Here we search for the biaxial strain in the (001) plane at which the volume per atom of ScPO4 (I4_1/amd) equals 11.069 Å³ to within 0.020 Å³, using MACE-MPA-0 in MACE. Calculations are only available at the following settings: -1, 0, +1 and +2 %.

The first run, at +2 %, gives 11.233 Å³. The value so far is too high. Since stretching a crystal usually gives it more volume, the next setting to try is 0 %, which gave 10.925 Å³.

A straight line through the last two runs reaches the target at about +0.9 %. The nearest available setting is +1 %, which gives 11.077 Å³. With that, the result is within the tolerance and the search is done.